At which biaxial strain in the (0001) plane does the band gap of ZnCd2Te3 (P3m1) come to 0.633 eV, within 0.002 eV? Calculations with PBEsol in Quantum ESPRESSO are used to answer this. Calculations are available only at the following settings: -3.6, -2.4, -1.2 and 0 %.

Starting at 0 %, the calculation returns 0.637 eV. The first run used the extreme setting at one end of the available range, and its value was already too high. Only settings on one side of it could therefore bring the value down, and the next run used -1.2 %, which gave 0.627 eV. The target of 0.633 eV falls between the results for -1.2 % and 0 %, which are neighbouring settings. Both results miss it by more than the tolerance. The nearest is 0 %, which gives 0.637 eV. On a straight line between the two, the target corresponds to roughly -0.5 %.